**Band gap of crystals that contain oxygen: selection of a candidate**

Which of 9 crystals that contain oxygen has a band gap of 3.2 eV, within 0.2 eV? Candidates are calculated one at a time with HSE03 in VASP. The geometries were taken from earlier relaxations with r2SCAN. The mean atomic mass of each candidate is already known and is listed below.

| candidate | structure | mean atomic mass (u) |
|---|---|---|
| TiGe4SnO12 | C2 | 36.1 |
| SrMgC2O6 | Pmc2_1 | 23.2 |
| Mg2ZnCdTe2O2 | Pm | 64.2 |
| HfSi2GeO8 | Immm | 36.3 |
| MgSb2O6 | P4_2/mnm | 40.4 |
| Ba2NbRuO6 | P4/mmm | 56.5 |
| Sr3WO6 | R-3 | 54.3 |
| Mg2Bi3SbO12 | Cmm2 | 55.0 |
| Sr2PdO3 | Immm | 54.9 |

Earlier results for crystals that contain oxygen show that those with a higher mean atomic mass mostly have a smaller band gap. This was used to guide the choice.

For the first candidate, Ba2NbRuO6, the result is 0.0 eV.

The value is under the target. Next is TiGe4SnO12, whose mean atomic mass is lower, at 36.1 u. The result is 4.7 eV.

A straight line through the last two results puts the target at a mean atomic mass of about 42.6 u. Of the crystals left, MgSb2O6 comes nearest, at 40.4 u, and gives 2.9 eV.

From the last two results, a linear estimate gives roughly 39.7 u for the mean atomic mass. The candidate left that comes nearest is HfSi2GeO8 (36.3 u). It gives 4.2 eV.

Based on the results and the rule used to guide the search, the crystal sought should have a mean atomic mass between 36.3 u and 40.4 u. None of the remaining candidates falls within these limits, so the search was stopped. The nearest value came from MgSb2O6 (2.9 eV).